Finding the right minimum direct gap among crystals that contain oxygen

Which of 10 crystals that contain oxygen has a minimum direct gap of 1.7 eV, within 0.2 eV? We calculate the minimum direct gap for one candidate at a time with PBE+D4 in VASP.

The formation energy of every candidate is already known from earlier calculations. The table below collects these values.

\begin{tabular}{lrr}
\hline
candidate & structure & formation energy (eV/atom) \\
\hline
Na6S2ClO8F & Fm-3m & -2.0108 \\
AgAuO & Cmme & -0.0312 \\
MgH2O2 & P-3m1 & -1.8144 \\
Na6Te2ClO8F & Fm-3m & -1.6187 \\
AlGaIn2O6 & P-6m2 & -2.1012 \\
Li2MgO2 & P-3m1 & -2.2642 \\
Na6Se2ClO8F & Fm-3m & -1.6241 \\
BiClO & P4/nmm & -1.4332 \\
ZnO & wurtzite & -1.5045 \\
NaAuO & Cmme & -0.7213 \\
\hline
\end{tabular}

Earlier results for crystals that contain oxygen show that those with a higher formation energy mostly have a smaller minimum direct gap, which helps guide the choice here.

Starting with AlGaIn2O6, the calculation gives 2.1 eV. Since the result is above the target, the next candidate should have a higher formation energy. We pick Na6S2ClO8F (-2.0108 eV/atom), which gives 4.9 eV. Contrary to expectation, Na6S2ClO8F takes us further from the target. The formation energy is evidently not the whole story, and the search continues. With the result above the target, we try AgAuO, whose formation energy of -0.0312 eV/atom is higher. Its result is 0.6 eV. A straight line through the last two results puts the target at a formation energy of about -0.5376 eV/atom. Of the remaining candidates, NaAuO (-0.7213 eV/atom) comes closest, and it gives 1.7 eV. That makes it the crystal the search was after, and it ends after four runs.